Identification of a crystal with a target work function among films that contain silicon

Which of 13 films that contain silicon has a work function of 5.098 eV, within 0.050 eV, was determined by calculating the work function of the candidates one by one with PBEsol in VASP 6.6.1. Earlier calculations provide the mean nearest-neighbour distance for every candidate. These values are given below.

```
candidate          crystal structure                     film  mean nearest-neighbour distance (Å)
TaWSi2Ge2(010)                  Amm2                    7.0 Å                                 2.58
HfNi2Si2(100)                 I4/mmm                    7.4 Å                                 2.33
Sr3La2Si10(11-20)                  –  10 Å, La at the surface                                 2.64
NiPdSiGe(110)                   Pmm2                    4.6 Å                                 2.41
Si3C(11-20)                        –   8 Å, Si at the surface                                 2.00
LiZrSiAs(100)                 P4/nmm                    7.3 Å                                 2.51
NiSi(010)                       Pmmn                    6.5 Å                                 2.30
VWSi4(010)                      Cmmm                    7.8 Å                                 2.50
CaSi(100)                       Cmcm                    4.5 Å                                 2.65
CoNi2PtSi4(100)               P2_1/m                    7.7 Å                                 2.28
Si2C(10-10)                    P-3m1                   11.1 Å                                 1.89
CaSi2(11-20)                    R-3m                    9.5 Å                                 2.56
CoRuSiGe(001)                   P2_1                   14.1 Å                                 2.35
```

Earlier results for films that contain silicon show that those with a larger mean nearest-neighbour distance mostly have a smaller work function. This trend was used to guide the choice of candidates. The first candidate was Sr3La2Si10(11-20), for which a work function of 3.874 eV was obtained. The value being below the target, the next candidate was CoNi2PtSi4(100), which has a smaller mean nearest-neighbour distance (2.28 Å). It gave 5.132 eV. Agreement within the tolerance was thereby obtained, and the search among the crystals was ended after two runs.